The question was which of 11 crystals of three elements had an effective hole mass of 0.84 mₑ, within 0.04 mₑ. The effective hole mass was calculated for one candidate at a time with LAK in VASP. The calculations used structures previously relaxed with rev-vdW-DF2. Earlier calculations had given the band gap for each candidate, listed in the table below.

| candidate | band gap (eV) |
|---|---|
| W3Se2S4 (Cm) | 1.164 |
| Ge2SeS (Pmn2_1) | 1.096 |
| MgSn3O4 (P4mm) | 1.411 |
| GeSb2S4 (R3m) | 0.302 |
| ZnSnTe2 (Pmn2_1) | 0.431 |
| B5SbN6 (Cm) | 3.139 |
| MgGeO2 (P4mm) | 1.862 |
| ZnSn3O4 (P4mm) | 1.330 |
| Ge3SnSe4 (Pm) | 0.884 |
| CdSn3O4 (P4mm) | 0.444 |
| Ge8Se7S (Pm) | 1.028 |

The choice of candidates followed earlier results for crystals of three elements, in which a larger band gap mostly came with a larger effective hole mass.

Ge8Se7S was calculated first. Its effective hole mass was 0.37 mₑ. The result was too low, so a crystal with a larger band gap was taken next: MgGeO2, whose band gap is 1.862 eV. It gave 1.61 mₑ. A straight line through the last two results put the target at a band gap of about 1.344 eV. Of the remaining candidates, ZnSn3O4 came nearest, at 1.330 eV, and it gave 0.78 mₑ. From the last two results, a straight line gave a band gap of about 1.368 eV for the target. MgSn3O4, at 1.411 eV, was the nearest remaining crystal and gave 0.86 mₑ. This was the crystal sought, and the search ended after four runs.